# Identifying, among crystals of space group Im-3m, a crystal with the required bulk modulus

Calculations with UPET, using PET-OMat-S, are performed candidate by candidate in order to find which of 11 crystals of space group Im-3m has a bulk modulus of 125.8 GPa, within 8.0 GPa. From earlier work, the volume per atom is available for each of the candidates, and is collected in the following table.

```
candidate     volume per atom (Å³)
Mn7Co                         11.4
Al4Co3Rh                      12.2
Ga4FeIr3                      13.8
V3Mo5                         14.8
NaLi7                         22.1
Zn4Ni                         17.0
Cs4CdPb3Br12                  41.3
Sc4AlRu3                      17.1
La3ScAg4                      26.3
AgSe3                         21.5
Na5Li3                        30.5
```

Which candidate to try is decided with reference to crystals of space group Im-3m, for which earlier work shows that a larger volume per atom is mostly accompanied by a lower bulk modulus.

We begin with Al4Co3Rh, which gives 176.4 GPa.

The next candidate, Sc4AlRu3, has a larger volume per atom, namely 17.1 Å³, since the last result was too high. Its value is 121.7 GPa.

This is the crystal that was sought, and the search ends after two runs.